Locating a target Young's modulus within crystals with the half-Heusler structure

From a set of 11 crystals with the half-Heusler structure, a crystal with a Young's modulus of 141 GPa, within 5 GPa, is to be found by successive PET-MAD-S 1.6 calculations with UPET 0.3.1. The formation energy of each candidate, as known from earlier calculations, is listed in the following table.

```
candidate  formation energy (eV/atom)
NaBeAs                         −0.219
InIrAs                         −0.141
InIrBi                         −0.121
YCdPd                          −0.565
InAgAu                         −0.077
LiZnP                          −0.669
HfPtSi                         −1.086
HfRuTe                         −0.677
CaHgBi                         −0.526
ZrRuTe                         −0.764
ScCuSn                         −0.591
```

The choice of candidates is guided by earlier results for crystals with the half-Heusler structure, in which those with a higher formation energy mostly show a lower Young's modulus. ScCuSn is calculated first and gives 131 GPa. The value falls short of the target, so a candidate with a lower formation energy is chosen. For LiZnP (−0.669 eV/atom), 130 GPa is obtained. Contrary to expectation, the result for LiZnP departs further from the target. The formation energy thus provides only a partial guide, and the search goes on. A lower formation energy is sought next because the value is too low, and ZrRuTe, with a formation energy of −0.764 eV/atom, gives 137 GPa. With this value, the target of 141 GPa is reached, and this crystal was taken as the answer after three runs.